**The lattice parameter c of ThRh2 (P6_3/mmc) and the pressure needed to hit the target**

To see where the lattice parameter c of ThRh2 (P6_3/mmc) comes to 5.792 Å within 0.004 Å, I varied the pressure and calculated each case with PBEsol in the unnamed plane-wave code. I can't choose the setting freely. The runs can be done at 0, 1.5, 3, 4.5 and 6 GPa and at no other values.

My first run, at 0 GPa, gave 5.849 Å. The last result was too high, and since pressure usually shortens the lattice parameters, 3 GPa was the sensible next setting. That run gave 5.808 Å. A linear estimate from the two latest runs gives about 4.2 GPa. The nearest available setting is 4.5 GPa, and there the result was 5.789 Å. That falls within the tolerance, so I did not need further runs. It took three runs in all.